This experiment searches 11 crystals of space group Cm for an effective hole mass of 1.2 mₑ, allowing 0.1 mₑ either way. Each candidate is calculated separately with PBE, using VASP.

Before the search starts, the band gap of the candidates is already available from earlier calculations. The values are collected here.

```
candidate,band gap (eV)
Zn2Cd6Se5S3,0.707
ZnCd3Te2Se2,0.405
Al5Ga3Sb8,0.321
K8Ag2Au2BiSb3,1.076
Ga2B2PN3,1.046
Mg3Hg3Se5S,0.319
Ga2B3As2N3,0.490
MgZn4O5,1.062
Mg2CdHgTe4,0.888
HfSnSO3,1.201
Mg2TiSiO6,2.057
```

Among crystals of space group Cm, a larger band gap has mostly gone together with a larger effective hole mass in earlier results. The search uses this as a guide.

Candidate 1 is Zn2Cd6Se5S3, giving 0.3 mₑ.

The result lies below the target, which points to a larger band gap. The next candidate is K8Ag2Au2BiSb3, with 1.076 eV, and it gives 1.2 mₑ.

The result matches the target of 1.2 mₑ within the tolerance, and this crystal is the one sought. The search ends after two runs.